We want to find the share of Zn replaced by Mn at which Zn2CdO3 (Cm) has a lattice parameter b of 3.347 Å, with a tolerance of 0.001 Å. To do this, we run r2SCAN calculations in VASP 6.6.1 at several settings. Keep in mind that the search is limited to the settings 0, 8.33, 12.5 and 25 %, because runs can only be carried out at these.

At 12.5 %, the starting point, the calculation yields 3.353 Å. The value is too high so far. Since one result says nothing about the direction, we try a second setting, 8.33 %, and obtain 3.347 Å. The value is within the tolerance, which completes the search after two runs.